**Mean nearest-neighbour distance among crystals of space group R3m that contain sulfur**

Among 8 crystals of space group R3m that contain sulfur, which has a mean nearest-neighbour distance of 2.403 Å, within 0.010 Å? We calculate the mean nearest-neighbour distance for one candidate after another with PET-OMat-S+D3(BJ) in UPET. For all candidates, the mean atomic mass is available beforehand:

| candidate | mean atomic mass (u) |
|---|---|
| HgS | 116.3 |
| InBiS3 | 84.0 |
| BiSbTe2S | 123.6 |
| CdS | 72.2 |
| ZnS | 48.7 |
| Ga2TeS | 74.8 |
| Zn3BeSeS3 | 47.5 |
| TaCu3Se3S | 80.1 |

Among crystals of space group R3m that contain sulfur, a higher mean atomic mass mostly goes with a larger mean nearest-neighbour distance, according to earlier results. The search uses this rule. We begin with Zn3BeSeS3 and obtain 2.215 Å. The result falls short of the target. We therefore choose CdS, whose mean atomic mass is higher (72.2 u), and obtain 2.539 Å. This result is too high. A crystal with a lower mean atomic mass is tried next. That is ZnS, with a mean atomic mass of 48.7 u. It gives 2.329 Å. The search for a crystal with 2.403 Å ends without a match. The rule and the results so far place the required mean atomic mass between 48.7 u and 72.2 u. No untried candidate has mean atomic mass in this range. The closest of the computed values was that of ZnS, namely 2.329 Å.